### Adjustment of the density of ScAlN2 (R-3m) by variation of the biaxial strain in the (0001) plane

The question is at which biaxial strain in the (0001) plane the density of ScAlN2 (R-3m) reaches 4.209 g/cm³, within 0.008 g/cm³. It is answered by SevenNet-l3i5 calculations in SevenNet 0.13.0. Runs can be performed at the following settings only: -2.4, -1.6, -0.8 and 0 %.

A first run at 0 % gives 4.157 g/cm³. Because stretching a crystal usually lowers its density, a value that is too low indicates on which side the next setting should lie. The setting −0.8 % was taken and yielded 4.212 g/cm³. The result lies close enough to the target, and no further runs are needed. In total, two runs were made. An exact 4.209 g/cm³ would be expected at about −0.756 %, as interpolated between the runs.